# Searching crystals that contain aluminium for a given effective hole mass

Target: an effective hole mass of 0.925 mₑ, within 0.030 mₑ. Candidates: 13 crystals that contain aluminium. Each is calculated in turn with PBEsol, using VASP.

From earlier calculations, the candidates have the following band gaps:

| candidate | structure | band gap (eV) |
|---|---|---|
| Y2AlIn2N5 | R-3m | 1.36 |
| AlInB3N5 | Cm | 1.95 |
| ZnAlGaSiAs4 | I-4 | 1.14 |
| AlInAs2 | I-42d | 0.73 |
| Al2GaIn2As2P3 | Pm | 0.63 |
| Al4GaP4N | Imm2 | 0.44 |
| AlGaInSb3 | Cc | 0.34 |
| GaAlN2 | I-42d | 2.85 |
| Al2AsP | F-43m | 1.29 |
| Al3Ga2As4N | I-4m2 | 0.40 |
| Al2BSbAs2 | Imm2 | 0.73 |
| YScAl4N6 | Pm | 1.19 |
| ScAlP2 | P-4m2 | 0.90 |

For crystals that contain aluminium, a larger band gap has mostly gone with a larger effective hole mass in earlier results, and the choice follows this.

First candidate: ZnAlGaSiAs4, with 0.170 mₑ.

The value falls short of the target, so the choice moves to a larger band gap. AlInB3N5 (1.95 eV) gives 0.906 mₑ.

The search is over: this is the crystal sought. Total: two runs.